The task is to find which of 13 crystals of space group P3m1 has a shear modulus of 44.0 GPa, within 2.0 GPa. The shear modulus is calculated for one candidate at a time with PET-OMAD-S in UPET.

The table below lists the volume per atom of the candidates, taken from previous calculations.

| candidate | volume per atom (Å³) |
|---|---|
| HfWCN | 11.048 |
| Ga2InP3 | 21.856 |
| AlGa2Sb3 | 28.703 |
| AlMoN2 | 11.019 |
| Zn2CdO3 | 13.093 |
| Al3In3As5P | 25.019 |
| Al2InP3 | 22.020 |
| Al3Ga2BN6 | 10.053 |
| Al4SbAs3 | 24.349 |
| Al2GaBiAs2 | 25.607 |
| AlGaBP3 | 17.238 |
| AlIn5As3P3 | 25.897 |
| SiGe | 21.274 |

For crystals of space group P3m1, previous results indicate that the shear modulus is mostly lower when the volume per atom is larger. This is used to order the candidates.

Starting with AlIn5As3P3, the result was 29.4 GPa.

The result falls short of the target. The next candidate is therefore Al4SbAs3, whose volume per atom is smaller at 24.349 Å³. Its result was 31.3 GPa.

A linear estimate from the last two results placed the target at a volume per atom of about 14.002 Å³. The nearest candidate left was Zn2CdO3 (13.093 Å³), which gave 29.2 GPa.

Against expectation, Zn2CdO3 gave a result further from the target. The volume per atom does not account for everything, and the search goes on. As the value is too low, the search moved to a smaller volume per atom, choosing AlMoN2 (11.019 Å³). The calculation gave 43.0 GPa.

This identifies the crystal in question, and no further candidates were examined.